# Finding the strain along [110] under uniaxial stress that gives ZrO2 (P4_2/nmc) the wanted minimum direct gap

This entry searches for the strain along [110] under uniaxial stress at which the minimum direct gap of ZrO2 (P4_2/nmc) is 4.56 eV, allowing 0.02 eV. r2SCAN calculations in Quantum ESPRESSO 7.5 supply the values. Before these calculations, all structures were relaxed with PBEsol. Runs are possible only at the following settings: 0, +1.2, +2.4 and +3.6 %.

Starting at +3.6 %, the calculation gives 4.43 eV. The value from the first run, taken at an end of the range, was too low. The settings left to try all lie on the same side of it. Of these, +1.2 % is next, with a result of 4.68 eV. A straight line through the last two runs reaches the target at about +2.4 %. The nearest available setting is +2.4 %, which gives 4.56 eV. This lies within the tolerance of the target, so the search ends here.

Below is the full list of these runs, in the order in which they were run.

```json
[
  {"strain (%)": 3.6, "minimum direct gap (eV)": 4.43},
  {"strain (%)": 1.2, "minimum direct gap (eV)": 4.68},
  {"strain (%)": 2.4, "minimum direct gap (eV)": 4.56}
]
```